This study searches among 12 crystals of space group P4/mmm that contain palladium for one with a shear modulus of 48.41 GPa, to within 1.00 GPa, calculating candidates one by one with EAM in LAMMPS 22 Jul 2025. The table below gives the volume per atom of each candidate, taken from earlier calculations.

| candidate | volume per atom (Å³) |
|---|---|
| FeAuPd6 | 14.64 |
| Au6PdPt | 16.41 |
| MgAuPd6 | 15.68 |
| FePdPt2 | 13.86 |
| Fe4Co3Pd | 11.78 |
| Ag6AuPd | 16.58 |
| Ni6PdPt | 11.71 |
| FeCo2Pd | 12.37 |
| AgPd | 15.70 |
| Fe6CoPd5 | 13.08 |
| Fe2Co2NiPd | 11.90 |
| Ni3Pd | 12.01 |

In earlier results for crystals of space group P4/mmm that contain palladium, candidates with a larger volume per atom have mostly had a lower shear modulus. This is used here to narrow the choice. We begin with Ni3Pd, for which the calculation gives 60.15 GPa. The result lies above the target, so the next choice is FePdPt2, with a larger volume per atom of 13.86 Å³. This gives 73.90 GPa. The calculation for FePdPt2 did not follow the rule of thumb, as its result lies further from the target. The volume per atom is thus only a rough guide, and the search proceeds. Since the last result is too high, Ag6AuPd is chosen next for its larger volume per atom of 16.58 Å³. The calculation gives 35.54 GPa. Joining the last two results with a straight line points to a volume per atom of about 15.67 Å³. Among those still untried, MgAuPd6 (15.68 Å³) is nearest, and its result is 34.64 GPa. Against the rule of thumb, MgAuPd6 gave a value further from the target. The volume per atom alone does not decide the outcome, and the search goes on. To raise the value toward the target, we move to a smaller volume per atom with FeAuPd6, whose volume per atom is 14.64 Å³. Its result is 48.64 GPa. This crystal meets the requirement, and the search is complete after five runs.